For a set of 11 films that contain carbon, a candidate with an electron affinity of 4.40 eV, within 0.03 eV, was sought. The calculations were performed with the unnamed plane-wave code and r2SCAN, one candidate at a time. The crystal structures had been relaxed beforehand with PBE.

Below, the band gap known from earlier calculations is tabulated for each of the candidates.

```
candidate           crystal structure   film  band gap (eV)
SiSnC2(11-20)                  P6_3mc  8.4 Å          0.540
Si3Ge3Sn2C2(010)                   Cm  3.8 Å          0.954
Ge2Sn2C(010)                       Cm  5.9 Å          0.476
ZrCdSeC(11-20)                   P3m1  4.0 Å          1.456
Si3GeSn2C4(11-20)                P3m1  3.4 Å          1.054
HgSnCO(11-20)                     R3m  3.6 Å          0.980
Al4SiC2(11-20)                   R-3m  3.6 Å          0.957
Ga2CO(11-20)                     P3m1  6.7 Å          0.168
Si3Ge2Sn2C3(11-20)                R3m  7.3 Å          0.285
Ge3C(11-20)                     P-6m2  7.3 Å          0.176
GeSn4C3(11-20)                    R3m  7.5 Å          0.557
```

Candidates were selected with the help of earlier results for films that contain carbon, which show that a larger band gap mostly coincides with a smaller electron affinity.

The search was started with Si3Ge3Sn2C2(010), giving 4.02 eV. Since the value fell short of the target, GeSn4C3(11-20), with a smaller band gap of 0.557 eV, was calculated next, yielding 4.17 eV. As the value was too low, Ge2Sn2C(010) was taken next because of its smaller band gap of 0.476 eV. A value of 4.03 eV was obtained. The result for Ge2Sn2C(010) moved away from the target, contrary to the rule of thumb, which indicates that the band gap is not the only factor. The search was nevertheless continued. Since the value fell short of the target, Ge3C(11-20), with a smaller band gap of 0.176 eV, was calculated next, yielding 4.40 eV. Agreement within the tolerance was thereby obtained, and the search among the crystals was ended after four runs.